### Finding the share of Ti replaced by Hf at which TiO2 (P4_2/mnm) has the desired lattice parameter a

For TiO2 (P4_2/mnm), the share of Ti replaced by Hf is sought at which the lattice parameter a equals 4.84 Å to within 0.01 Å. The calculations use MACE-MPA-0+D3(BJ) in MACE. Calculations are possible at 0, 25, 50, 75 and 100 % and at no other settings.

At 75 %, the first calculation yields 4.79 Å. This is too low. One run does not show which direction to take, so a second run is made at 25 %. It gives 4.67 Å.

A straight line through the last two runs reaches the target at about 96 %. The nearest setting available is 100 %, which gives 4.84 Å. The result lies within the tolerance of the target value, so the search is complete after three runs.